The question is which of 13 point defects in crystals that contain sulfur has a change in volume per atom of −1.132 %, within 0.200 %. The change in volume per atom is calculated with PBE+D3(BJ) in VASP 6.6.1, one candidate at a time.

The distance to the site's neighbours of each candidate is known from earlier calculations. The values are listed below.

```
candidate    crystal structure                      defect  mean distance to neighbours (Å)
WMoSeS3                   P3m1   N-doped, cell of 36 atoms                           2.0220
NbWSe2S2                 P-6m2                       25% N                           2.0437
TaWSe2S2                  P3m1   P-doped, cell of 36 atoms                           2.4364
HfSnS4                    P3m1                     6.25% P                           2.6185
NbMoS4                    Pmma  Sb-doped, cell of 24 atoms                           2.5730
In2SeS                    P3m1  Al-doped, cell of 32 atoms                           2.5061
TaMoSe2S2                 P3m1  Bi-doped, cell of 24 atoms                           2.8907
W2TeS3                    P3m1   P-doped, cell of 24 atoms                           2.4385
Ga2In6Se5S3               P3m1                    16.7% Pb                           2.8287
GaInSeS                   P3m1  Zn-doped, cell of 32 atoms                           2.4086
VBiS4                    P-6m2  Pb-doped, cell of 24 atoms                           2.6920
Hf2NbTe4S2                P3m1  Se-doped, cell of 36 atoms                           2.6475
Nb2W2Se7S                   Pm  Br-doped, cell of 24 atoms                           2.6599
```

For point defects in crystals that contain sulfur, earlier results link the distance to the site's neighbours to the change in volume per atom. A larger distance to the site's neighbours mostly means a larger change in volume per atom. Candidates are chosen accordingly.

Run 1: Br-doped Nb2W2Se7S. Result: 0.474 %. The last result is too high. A crystal with a smaller distance to the site's neighbours is next. This is Al-doped In2SeS, with a distance to the site's neighbours of 2.5061 Å. It gives −1.112 %. This is the crystal looked for. The search concludes.